Calculations with LDA, carried out in CP2K 2026.2, are used to find the thickness of a film with (11-20) faces at which ZnCdO2 (P3m1) has an electron affinity of 5.33 eV, to within 0.02 eV. The structures used here are those obtained earlier by relaxation with PBEsol. At settings other than 5.1, 6.8, 8.4 and 10.1 Å, no runs could be done.

Starting at 8.4 Å, one obtains 5.40 eV. As the value is too high and its dependence on the setting is not yet known, a second calculation is performed at 10.1 Å. It yields 5.49 eV. The change moved the result away from the target, so the setting is taken to the other side, to 6.8 Å. This gives 5.33 eV. With this value the tolerance is met, and the search is complete.